Selection from crystals of four elements by Debye temperature

Among 10 crystals of four elements, one with a Debye temperature of 244.4 K to within 20.0 K was sought. Candidates were calculated one at a time with PET-OMAD-S in UPET.

The table that follows gives the mean atomic mass of each candidate, known in advance.

| candidate | mean atomic mass (u) |
|---|---|
| GaIn3As3P (R3m) | 83.7 |
| YSc2Al3N6 (P3m1) | 28.7 |
| GaBSbP (P3m1) | 58.3 |
| CdPb2TeSe2 (Immm) | 135.4 |
| Sn5Pb5Te4S6 (Cm) | 116.6 |
| Ti2TaNbSi4 (Pmmm) | 60.2 |
| YSc2In2N5 (Amm2) | 47.8 |
| LaLuV2O8 (I-4m2) | 45.3 |
| Cs4SnTe3S (R3m) | 118.4 |
| Cu2HgPbTe4 (I-42m) | 130.7 |

Earlier results for crystals of four elements show that those with a higher mean atomic mass mostly have a lower Debye temperature. This trend guided the choice of candidates.

To begin, Cs4SnTe3S is taken, giving a Debye temperature of 102.2 K.

Below target. Next is GaIn3As3P, chosen for its lower mean atomic mass (83.7 u), with the result 254.1 K.

This crystal is therefore the one sought, and the search ends here.